Using CP2K 2026.2 at the PBE+D3(BJ) level, we search for the biaxial strain in the (001) plane at which Hg4Se3S (P-43m) attains a mean nearest-neighbour distance of 2.632 Å, to within 0.001 Å. No settings other than -2.4, -1.2, 0, +1.2 and +2.4 % were included in the calculations.

An initial run at -2.4 % yields 2.614 Å. The present value is too low. Because stretching a crystal usually moves its atoms apart, the appropriate next setting is -1.2 %, and this yields 2.618 Å.

From a linear estimate through the last two points, the target should lie at roughly +3.0 %. At +2.4 %, the closest available setting, we obtain 2.632 Å. This value meets the target within the tolerance, and no further calculations are required.